Finding the biaxial strain in the (0001) plane at which TaNbCN (P3m1) has the desired density of states near the Fermi level

This search concerns TaNbCN (P3m1): which biaxial strain in the (0001) plane brings its density of states near the Fermi level to 0.451 states/eV per atom, within 0.005 states/eV per atom? Each run is a calculation with PBEsol in Quantum ESPRESSO. The runs are restricted to the settings -2.4, -1.2, 0, +1.2 and +2.4 %. Intermediate values cannot be computed.

Starting at 0 %, the result is 0.397 states/eV per atom. The value is too low, but a single run does not indicate the direction. A second run at −1.2 % gives 0.368 states/eV per atom. Drawing a straight line through the last two results places the target at about +2.2 %. The run is made at +2.4 %, the nearest setting, and gives 0.452 states/eV per atom. Since this is within the tolerance, the search is closed, having taken three runs in total.